The aim here is to find the biaxial strain in the (010) plane at which the volume per atom of CuWO4 (P-1) comes to 11.84 Å³, within 0.04 Å³. Each step is a PBE calculation run in VASP 6.6.1. Since calculations could be done at -1.5, 0, +1.5 and +3 % only, the question must be answered among these values.

We begin at +3 % and obtain 12.36 Å³. Because stretching a crystal usually gives it more volume and the current value is too high, the search moves to 0 %. The result there is 11.87 Å³. The result is therefore acceptable and no further runs are needed.